The question was which of 16 films that contain germanium has an ionisation energy of 4.820 eV, within 0.100 eV. The ionisation energy was calculated with PBEsol in GPAW 26.7.0, for one candidate at a time. The table below gives the mean nearest-neighbour distance for each candidate, as obtained in earlier calculations.

```
candidate         crystal structure                   film  mean nearest-neighbour distance (Å)
Pt2GeCO2(010)                    Pc                 10.8 Å                                 1.66
Ge4SnTe5(010)                    Cm                  6.3 Å                                 2.70
Ag2GeS3(010)                 Cmc2_1                  3.5 Å                                 2.25
ZrGeO4(010)                    Cmmm                 10.0 Å                                 1.95
GePb3C2(11-20)                 P3m1                  5.9 Å                                 2.18
GeSnTeS(11-20)                  R3m                  4.2 Å                                 2.56
CdGeAs2(110)                  I-42d                  4.2 Å                                 2.42
GeSe2(010)                     Fdd2                  9.8 Å                                 2.39
GeO2(100)                  P4_2/mnm                  6.6 Å                                 1.86
GeSnO4(010)                    Cmmm                 13.1 Å                                 1.94
Ge4TeSeS2(010)                   Cm                  5.9 Å                                 2.45
ZnGeP2(110)                   I-42d                  5.8 Å                                 2.30
Ge15P2N18(0001)                   –  8 Å, P at the surface                                 1.84
Si2Ge3C(010)                     Cm                  3.6 Å                                 2.01
Si2GeSnC2(11-20)               P3m1                  5.2 Å                                 1.96
ZnGeN2(11-20)                   R3m                  4.8 Å                                 1.84
```

The candidates were chosen with the help of earlier results for films that contain germanium, in which a larger mean nearest-neighbour distance mostly goes together with a lower ionisation energy. First, Ge4SnTe5(010) was calculated, with a result of 4.679 eV. Too low, so the search moved to a smaller mean nearest-neighbour distance, choosing GeSnTeS(11-20) at 2.56 Å. It gave 4.846 eV. This crystal is therefore the one that was looked for, and the search was ended there.